This search covers 10 sheets that contain sulfur. It seeks an electron affinity of 5.3 eV (tolerance 0.1 eV) and calculates it with optB86b-vdW in VASP 6.6.1 for one candidate at a time. The geometries come from an earlier relaxation with PBEsol. Earlier calculations give the following band gap for the candidates.

| candidate | band gap (eV) |
|---|---|
| ZrSn2S6 | 0.95 |
| Hf3SeS5 | 1.02 |
| HfS2 | 1.07 |
| Hf3Se5S | 0.88 |
| ZrHf2S6 | 1.13 |
| ZrTi2S6 | 0.23 |
| Ge2SeS | 1.12 |
| Ge4SeS3 | 1.20 |
| Ge4Se3S | 1.00 |
| GeS | 1.31 |

Earlier results for sheets that contain sulfur show that those with a larger band gap mostly have a smaller electron affinity. This guides the choice here.

1. Calculated first, HfS2 has an electron affinity of 6.0 eV.
2. Too high. Next comes GeS, with a larger band gap of 1.31 eV, giving 3.3 eV.
3. Joining the last two results by a straight line points to a band gap of about 1.13 eV. Among the rest, ZrHf2S6, at 1.13 eV, is closest. Its result is 5.3 eV.

This crystal is the one looked for, found after three runs.